**Finding a crystal with a target mean nearest-neighbour distance among crystals of space group P-3m1 that contain ruthenium**

This section describes a search among 11 crystals of space group P-3m1 that contain ruthenium for a mean nearest-neighbour distance of 2.606 Å, within a tolerance of 0.020 Å. Each candidate was calculated in turn with r2SCAN as implemented in VASP 6.6.1. The mean atomic mass of every candidate is known in advance and is listed below.

| candidate | mean atomic mass (u) |
|---|---|
| Nb2RuN3 | 54.82 |
| HfRuN2 | 76.89 |
| Ba3CaRu2S9 | 62.85 |
| ZrRu2N3 | 55.90 |
| RuMo | 98.51 |
| Ni2RuSi6 | 43.00 |
| Ba3CaRu2Se9 | 91.00 |
| Ba3CaRu2O9 | 53.21 |
| IrRu3 | 123.86 |
| NiRu2 | 86.94 |
| RuW2 | 156.25 |

Among crystals of space group P-3m1 that contain ruthenium, a higher mean atomic mass mostly goes with a larger mean nearest-neighbour distance, according to earlier results. This guides which candidate to try next.

1. The first candidate is HfRuN2, whose mean nearest-neighbour distance comes out as 2.150 Å.
2. This is below the target, so we turned to RuW2, whose mean atomic mass of 156.25 u is higher. Its result is 2.683 Å.
3. Too high a value calls for a lower mean atomic mass. The next candidate is IrRu3, at 123.86 u, and it gives 2.642 Å.
4. A linear estimate from the last two results places the target near a mean atomic mass of 95.42 u. The closest remaining candidate is RuMo, at 98.51 u, which gives 2.681 Å.
5. The result for RuMo moved away from the target, against the rule of thumb, so the mean atomic mass is not all that matters here. The search continues nonetheless. Since the result is too high, we moved to a lower mean atomic mass and calculated NiRu2 (86.94 u), obtaining 2.602 Å.

This crystal therefore meets the requirement, and no further candidates need to be calculated.